Calculations with LDA in VASP 6.6.1 are used to find the biaxial strain in the (0001) plane at which the density of AlGaIn6N8 (P3m1) comes to 6.85 g/cm³, within 0.02 g/cm³. The choice of setting is confined to -1.5, 0, +1.5 and +3 %, as runs cannot be performed anywhere else.

A first run was made at 0 %, giving 6.72 g/cm³. The value obtained so far is too low. Since stretching a crystal usually lowers its density, the next run is made with −1.5 %, which gives 6.85 g/cm³. The value is accepted, since it falls within the tolerance of the target. The search ends after two runs.